At what biaxial strain in the (0001) plane does the maximum zone-centre phonon frequency without LO shift of WMoTe2Se2 (P-6m2) come to 319 cm⁻¹, within 1 cm⁻¹? To find out, we ran rev-vdW-DF2 calculations in VASP at several settings. Only the settings -2.4, -1.2, 0, +1.2 and +2.4 % are available for runs, so the search is limited to these.

The search begins at +1.2 %, where the value is 325 cm⁻¹. That is above the target. To see which way the value moves, we also ran at 0 % and obtained 330 cm⁻¹. Drawing a straight line through the last two results puts the target near +2.6 %, so we run at +2.4 %, the closest setting available, and get 320 cm⁻¹. With that, the result sits within the tolerance of the target, and the search closes after three runs.